**Biaxial strain in the (001) plane and the band gap of Na7LiB4O10 (P1)**

For Na7LiB4O10 (P1), the biaxial strain in the (001) plane is varied until the band gap reaches 3.623 eV, within 0.006 eV. Each value comes from PBEsol in GPAW. The crystal structures were relaxed beforehand with PBE. The calculations can be run at -2, -1, 0, +1 and +2 % and at no other settings.

The first run, at -2 %, gives 3.645 eV. -1 % is tried next and gives 3.624 eV. It was the only direction left, because the first run used an extreme setting and its value was too high. The search ends at -1 % with 3.624 eV, matching 3.623 eV, after two runs.